# Setting the volume per atom of La3Y3TaNbO14 (P1) through the choice of biaxial strain in the (001) plane

We look for the biaxial strain in the (001) plane that brings the volume per atom of La3Y3TaNbO14 (P1) to 14.394 Å³, to within 0.030 Å³, with SevenNet-0 calculations run in SevenNet. No setting other than -1.6, -0.8, 0, +0.8 and +1.6 % can be run.

A first calculation at -0.8 % yields 14.250 Å³. The value so far is too low. Since stretching a crystal usually gives it more volume, the next setting is +0.8 %, which gives 14.575 Å³. A linear estimate based on the last two runs gives about -0.09 %. The closest setting available is 0 %, with 14.414 Å³. That meets the target 14.394 Å³ within the tolerance. Search complete after three runs.

All runs described above appear below in the order in which they were carried out.

| strain (%) | volume per atom (Å³) |
|---|---|
| -0.8 | 14.250 |
| 0.8 | 14.575 |
| 0 | 14.414 |